Search over pressure for a target density in TiWCN (R3m)

The question addressed here is what pressure gives TiWCN (R3m) a density of 11.06 g/cm³, within 0.02 g/cm³. It is answered by a sequence of MS2 calculations in VASP. Calculations are available only at the following settings: 0, 3, 6 and 12 GPa.

The initial setting is 0 GPa, and the corresponding result is 10.69 g/cm³. So far the result is too low. It is known that pressure raises the density. The search therefore moves to 3 GPa, which yields 10.79 g/cm³.

A linear estimate based on the last two results places the target near 11.1 GPa. The closest setting that can be used is 12 GPa, and it yields 11.07 g/cm³. This value meets the target of 11.06 g/cm³ within the tolerance, which concludes the search.